Among 10 crystals of two elements, I looked for one with a Debye temperature of 989.1 K within 20.0 K, calculating the Debye temperature with MACE-MPA-0 in MACE 0.3.16 for one candidate at a time.

The table below gives the known mean atomic mass of every candidate.

| candidate | mean atomic mass (u) |
|---|---|
| Sn3N4 (Fd-3m) | 59 |
| CoRu7 (P4/mmm) | 96 |
| Pt3Sn (Cu3Au type) | 176 |
| Al2O3 (R-3c) | 20 |
| NdSe (rock salt) | 112 |
| AlAg (P4/mmm) | 67 |
| YPb3 (Cu3Au type) | 178 |
| SrO (P6_3/mmc) | 52 |
| In4Au (Ccce) | 131 |
| Ti2Zn (P6_3/mmc) | 54 |

I chose candidates using a trend seen in earlier results for crystals of two elements: those with a higher mean atomic mass mostly have a lower Debye temperature.

The search opened with SrO, which yielded 321.0 K. This is too low, so I turned to a crystal with a lower mean atomic mass: Al2O3, whose mean atomic mass is 20 u. It gave 976.8 K. This agrees with 989.1 K within the tolerance, so no further candidates needed to be examined.